## Finding a given Young's modulus within crystals with the cubic perovskite structure

Which of 10 crystals with the cubic perovskite structure has a Young's modulus of 359.4 GPa, within 9.0 GPa? The Young's modulus is calculated with MACE-MPA-0 in MACE, one candidate at a time.

Earlier calculations provide these mean nearest-neighbour distances for the candidates:

| candidate | mean nearest-neighbour distance (Å) |
|---|---|
| SrRuO3 | 2.155 |
| LaAlO3 | 2.065 |
| BaTaO3 | 2.238 |
| ScAgO3 | 2.169 |
| RbAsO3 | 2.126 |
| GdGaO3 | 2.088 |
| RbVF3 | 2.311 |
| HfPbO3 | 2.251 |
| YBO3 | 1.896 |
| KPbBr3 | 3.236 |

In earlier results for crystals with the cubic perovskite structure, those with a larger mean nearest-neighbour distance mostly have a lower Young's modulus. The choice of candidate follows this trend.

First calculated is RbVF3: 100.4 GPa.

Too low, so the search moves to a smaller mean nearest-neighbour distance and takes YBO3 (1.896 Å), which yields 364.6 GPa.

The search ends here. This crystal meets the target of 359.4 GPa.